**Pressure needed for the target volume per atom of Zr2Ti3N5 (C2/m)**

We look for the pressure at which Zr2Ti3N5 (C2/m) has a volume per atom of 10.52 Å³, within 0.01 Å³. All runs use r2SCAN in VASP. The available settings are limited to 0, 1.5, 3 and 4.5 GPa.

The first run, at 0 GPa, gives 10.64 Å³. It is known that pressure lowers the volume per atom. With the value too high, the next setting is 1.5 GPa, and it gives 10.58 Å³. A straight line through the last two runs reaches the target at about 3.0 GPa. The nearest available setting, 3 GPa, gives 10.52 Å³. This is close enough to the target, and the search ends after three runs.